This record follows a search through 13 films that contain nickel for a density of states near the Fermi level of 0.46 states/eV per atom, within 0.02 states/eV per atom. Each candidate is calculated in turn with PBE, using CP2K 2026.2.

For each candidate, the mean nearest-neighbour distance from earlier calculations is as follows.

| candidate | crystal structure | film | mean nearest-neighbour distance (Å) |
|---|---|---|---|
| NiSi(001) | Pnma | 8.3 Å | 2.28 |
| Ni2CuRu(101) | – | 8 Å, Ru at the surface | 2.44 |
| Ni2SiGe(010) | Pmc2_1 | 11.3 Å | 2.31 |
| Ni4Si3Ge(100) | – | 10 Å, Ge at the surface | 2.31 |
| Ni3Cu2Si4(111) | – | 9 Å, Cu at the surface | 2.27 |
| NiSi2(0001) | CdI2 type | 10.6 Å | 2.40 |
| LaNiSi2(001) | Cmcm | 6.2 Å | 2.54 |
| VNiAg(001) | – | 8 Å, Ag at the surface | 2.49 |
| NiTe(10-10) | – | 10 Å, Te at the surface | 2.59 |
| Ni3Pd5Ir2Ge10(100) | – | 9 Å, Ir at the surface | 2.46 |
| NiPdSi2(010) | P2_1/m | 3.4 Å | 2.23 |
| CoNiSiGe(100) | P2_1 | 9.0 Å | 2.34 |
| AlNi(10-10) | R-3m | 6.3 Å | 2.44 |

For films that contain nickel, earlier results suggest that a larger mean nearest-neighbour distance usually comes with a higher density of states near the Fermi level, and the search follows this. The search begins with Ni3Pd5Ir2Ge10(100), and the result is 0.53 states/eV per atom. The result lies above the target, so the search moves to a smaller mean nearest-neighbour distance. Ni2CuRu(101), at 2.44 Å, gives 1.53 states/eV per atom. The result for Ni2CuRu(101) moved away from the target, against the rule of thumb, so the mean nearest-neighbour distance is not all that counts. The search continues. Since the result exceeds the target, the next choice is Ni3Cu2Si4(111), whose mean nearest-neighbour distance of 2.27 Å is smaller. It yields 0.42 states/eV per atom. A linear estimate from the last two results points to a mean nearest-neighbour distance of about 2.28 Å. The closest candidate left is NiSi(001), at 2.28 Å. It gives 0.47 states/eV per atom. This crystal meets the target of 0.46 states/eV per atom, and the search stops after four runs.